Which of 10 crystals of space group Pm that contain nitrogen has a mean nearest-neighbour distance of 1.90 Å, within 0.01 Å? To answer this, we run optB88-vdW calculations in SIESTA 5.4.2, one candidate at a time. We already know the mean atomic mass of all candidates, as the following table shows.

```
candidate    mean atomic mass (u)
Si2GeN4                      26.4
Si3Ge3N8                     29.6
GeSn2N4                      52.3
YGaIn2N4                     55.5
Si3Pb3N8                     58.4
Al2GaInN4                    36.8
Ge3Sn3N8                     49.0
Hf2GeN4                      69.4
Hf3Ge3N8                     61.8
Zr2HfMoC2N2                  63.6
```

To choose the next candidate, I rely on earlier results for crystals of space group Pm that contain nitrogen: those with a higher mean atomic mass mostly have a larger mean nearest-neighbour distance. We start with Hf3Ge3N8, whose mean nearest-neighbour distance comes out at 1.93 Å. Because the result is too high, we move to a lower mean atomic mass and choose Si3Pb3N8 (58.4 u). Its result is 1.90 Å. The search stops here, after two runs, because this crystal meets the target closely enough.